## Crystals of space group R-3 screened for a given density

This search went through 10 crystals of space group R-3 to find one with a density of 7.286 g/cm³, within 0.100 g/cm³, with the density obtained for each candidate in turn from r2SCAN calculations in VASP. The known mean atomic mass of each candidate is given below.

```
candidate   mean atomic mass (u)
TaW6                       183.4
KSbO3                       41.8
RbSn2N3O12                  30.9
NaSbO3                      38.5
TiNbAl10                    34.2
AlGa3O6                     33.2
SnPbO3                      74.8
Y3ScO6                      40.8
BaY2FeO6                    46.7
LiSbO3                      35.3
```

The choice of the next candidate followed earlier results for crystals of space group R-3, in which a higher mean atomic mass was mostly accompanied by a higher density. KSbO3 was taken first, and its density came out at 4.506 g/cm³. Because the last result was too low, SnPbO3, with a higher mean atomic mass of 74.8 u, was calculated next and gave 7.229 g/cm³. This crystal met the requirement, and no further candidates were checked.